Calculations with PET-MAD-S 1.6 in UPET were run for AgGaS2 (I-42d) to find the strain along [001] under uniaxial stress giving a volume per atom of 21.504 Å³, within 0.008 Å³. Runs could be carried out only at -1.5, -0.75, 0, +0.75 and +1.5 %.

At 0 %, the first calculation gave 21.544 Å³. Because stretching a crystal usually gives it more volume, a value that was too high pointed towards −0.75 %. The run at −0.75 % gave 21.501 Å³. That result was close enough to 21.504 Å³, so the search stopped after two runs.